**Finding the biaxial strain in the (001) plane that gives SnO2 (rutile) a chosen mean nearest-neighbour distance**

The question was at which biaxial strain in the (001) plane the mean nearest-neighbour distance of SnO2 (rutile) reached 1.984 Å, within 0.004 Å. We answered it with PBEsol calculations in VASP 6.6.1. The available settings were -4.5, -3, -1.5 and 0 %. No others could be used.

At 0 %, the first run gave 2.067 Å. Stretching a crystal usually moves its atoms apart. The value so far was too high, so this fixed the side to search. We ran −3 % and obtained 2.011 Å. The linear estimate from the last two runs was about −4.4 %. The nearest setting we could use was −4.5 %. There the value was 1.986 Å. This was within the tolerance. The search stopped.